### Tuning the minimum direct gap of K4ZnP2 (C222_1) by biaxial strain in the (001) plane

The aim is the biaxial strain in the (001) plane that brings the minimum direct gap of K4ZnP2 (C222_1) to 1.04 eV within 0.01 eV. The calculations use PBEsol in GPAW. Calculations are available only at 0, +1.5, +3 and +4.5 %.

At +3 %, the first calculation yields 1.07 eV. A single run leaves the direction open, and the value is above the target. We therefore calculate at +4.5 % as well and obtain 1.00 eV. Neither +3 % nor +4.5 % reaches 1.04 eV within the tolerance, although the two neighbouring settings bracket it. A linear fit through both results gives about +3.6 %. The best available setting is +3 %, with 1.07 eV.